At which biaxial strain in its plane does the film height of GaInTeSe (single layer) come to 5.235 Å, within 0.009 Å? We determine this with AM05 in SIESTA. Only the settings -1.2, 0, +1.2 and +2.4 % are open to calculation.

Our first run uses 0 % and returns 5.215 Å.

This lies below the target, and a single run does not show which way to go, so we make a second run at -1.2 %, which gives 5.261 Å. Neither -1.2 % nor 0 % gives a result within the tolerance, although the target of 5.235 Å lies between them and no setting exists in between. The nearest result belongs to 0 %, with 5.215 Å, and a straight line through both results meets the target at approximately -0.5 %.